# A worked example: the mean nearest-neighbour distance of TaMoS4 (P-6m2) as a function of the biaxial strain in the (0001) plane

In this example, the question is at which biaxial strain in the (0001) plane the mean nearest-neighbour distance of TaMoS4 (P-6m2) reaches 2.440 Å, within 0.001 Å. To answer it, we run calculations with PBE+D3(BJ) in VASP. Before you choose, check which settings are available. The calculations exist only for 0, +1, +2 and +3 %.

Our first try is at 0 %, and it gives 2.433 Å. So far the value is too low. Since stretching a crystal usually moves its atoms apart, the next setting should lie on the side this points to, so we try +2 %. It gives 2.448 Å. Next, we draw a straight line through the last two points. It meets the target near +0.9 %, so we run at +1 %, the closest setting, and get 2.440 Å. This result is close enough to the target of 2.440 Å, and the search stops here after three runs.

For reference, here are all the runs from this walkthrough, listed in the order they were carried out.

\begin{tabular}{lr}
\hline
strain (\%) & mean nearest-neighbour distance (Å) \\
\hline
0 & 2.433 \\
2 & 2.448 \\
1 & 2.440 \\
\hline
\end{tabular}